**Finding a crystal with a given Fermi velocity among crystals of space group P3m1 that contain copper**

We seek a crystal among 15 crystals of space group P3m1 that contain copper with a Fermi velocity of 4.64 ×10⁵ m/s, within 0.30 ×10⁵ m/s. The Fermi velocity is computed for one candidate at a time. The calculations use PBE in Quantum ESPRESSO 7.5.

The mean nearest-neighbour distance of every candidate is known from earlier calculations. It is shown below.

| candidate | mean nearest-neighbour distance (Å) |
|---|---|
| AlCuIr2 | 2.606 |
| Ti2AlCu | 2.688 |
| AlCoCu | 2.500 |
| In2CuSn | 2.879 |
| CuSbSe2 | 2.517 |
| InCuAgPd | 2.735 |
| HfCuN2 | 2.024 |
| InCuPd | 2.664 |
| Cu2AgRu | 2.612 |
| V2AlCu | 2.638 |
| LaCuO2 | 2.251 |
| InNiCu | 2.555 |
| MgCuSe2 | 2.458 |
| AlCuAg2 | 2.662 |
| CoCuPt | 2.568 |

Earlier results for crystals of space group P3m1 that contain copper show a pattern. Those with a larger mean nearest-neighbour distance mostly have a higher Fermi velocity. This guides the choice.

Ti2AlCu is calculated first. Its Fermi velocity is 2.58 ×10⁵ m/s. The value falls short of the target. We pick a larger mean nearest-neighbour distance. In2CuSn has 2.879 Å and yields 8.78 ×10⁵ m/s. The last two results define a straight line. It reaches the target at a mean nearest-neighbour distance of roughly 2.751 Å. The nearest candidate left is InCuAgPd, at 2.735 Å, which gives 8.32 ×10⁵ m/s. Final step: no candidate qualifies. The results so far call for a mean nearest-neighbour distance between 2.688 Å and 2.735 Å. The search rule points to the same range. None of the candidates not yet tried lies there. Of all three runs, the closest result was 2.58 ×10⁵ m/s, for Ti2AlCu.